Among 9 crystals of space group I-42m, one with a minimum optical phonon frequency of 41 cm⁻¹, within 4 cm⁻¹, is wanted. Calculations with MACE-MPA-0 in MACE treat one candidate at a time.

The following table gives the bulk modulus of the candidates. The values come from earlier calculations.

```
candidate,bulk modulus (GPa)
Mg2InCuS4,58.95
Cu2HgSiSe4,56.98
In2CdGeSb4,42.36
MgBe3O4,172.69
Al2CuAgTe4,43.34
In2CdGeAs4,52.21
Mg2AlAgS4,58.35
Zn2GaAgTe4,40.65
Be3HgO4,152.40
```

For crystals of space group I-42m, previous results link the two properties. A higher bulk modulus usually comes with a higher minimum optical phonon frequency. This guides the choice.

1. The search starts with Mg2AlAgS4. The result is 59 cm⁻¹.
2. The value lies above the target. A lower bulk modulus is called for, and In2CdGeAs4, at 52.21 GPa, gives 46 cm⁻¹.
3. The result exceeds the target. We therefore turn to Al2CuAgTe4, whose bulk modulus of 43.34 GPa is lower. Its value is 39 cm⁻¹.

The result falls within the tolerance around the target. This crystal is therefore the one looked for, found after three runs.